Searching crystals of four elements for a given minimum direct gap

Which of 9 crystals of four elements has a minimum direct gap of 1.6 eV, within 0.1 eV? The minimum direct gap was calculated for one candidate at a time with WC in Quantum ESPRESSO.

The table below gives, for each candidate, the formation energy obtained in earlier calculations.

```
candidate,formation energy (eV/atom)
SrMg2AsP (P3m1),-0.9853
CaMg2AsP (P3m1),-0.9730
K2TaNbO6 (Fm-3m),-2.6589
YAlCO (P6_3mc),-1.7119
MgZnSeS (P3m1),-0.9739
BaMg2AsP (P3m1),-0.9651
YGaCO (P6_3mc),-1.3951
LaYAl2O6 (R32),-3.3866
Ga2BSbAs2 (P3m1),-0.0370
```

The selection is guided by earlier results for crystals of four elements: in these, a higher formation energy mostly goes with a smaller minimum direct gap.

1. The first candidate is CaMg2AsP, whose minimum direct gap comes out as 1.9 eV.
2. To lower the result, a candidate with a higher formation energy is needed. BaMg2AsP, at -0.9651 eV/atom, gives 1.7 eV.

This crystal meets the target within the tolerance and is the one sought.